The goal is a density of 3.79 g/cm³ for Al6SbAs3P2 (Cm), within 0.10 g/cm³. We vary the share of Al replaced by In and calculate with PET-MAD-S 1.6 in UPET 0.3.1. Calculations are available only at 0, 16.7, 66.7, 83.3 and 100 %.

Run one uses 0 % and gives 3.41 g/cm³. The search began at an end of the available settings. That result falls short of the target. The next candidate is 16.7 %, on the only side left. It yields 3.80 g/cm³. The tolerance is met, and the search ends here.